The target was a density of 6.988 g/cm³, within 0.007 g/cm³, for SnO2 (rutile), to be reached by choosing the strain along [110] under uniaxial stress. The calculations were done with rigid-ion Morse in LAMMPS. The calculations could be set up only at the following settings: -0.8, 0, +0.8 and +1.6 %.

The starting point was -0.8 %, where the value came out as 7.007 g/cm³. At this point the result was too high. It is known that stretching a crystal usually lowers its density, so the search moved to 0 %. This gave 6.971 g/cm³. The search ended without a match. Settings -0.8 % and 0 % are neighbours, and their results bracketed 6.988 g/cm³, yet both fell outside the tolerance. 0 % came closest at 6.971 g/cm³, and linear interpolation placed the target near -0.38 %.